We want the pressure at which Cs2O (R-3m) has a mean nearest-neighbour distance of 2.7682 Å, to within 0.0050 Å, and we find it with PBEsol calculations in Quantum ESPRESSO. The possible settings are 0, 1.5, 3 and 4.5 GPa. Runs at other values are not an option.

To begin with, a run at 0 GPa gives 2.8062 Å. Physics gives a clear hint here, since pressure usually brings the atoms closer together. As the value so far is too high, the next step is 3 GPa, which yields 2.7342 Å. The linear estimate from the last two runs is about 1.6 GPa. The nearest setting to that is 1.5 GPa, and the run there gives 2.7652 Å. That is close enough, and the search ends.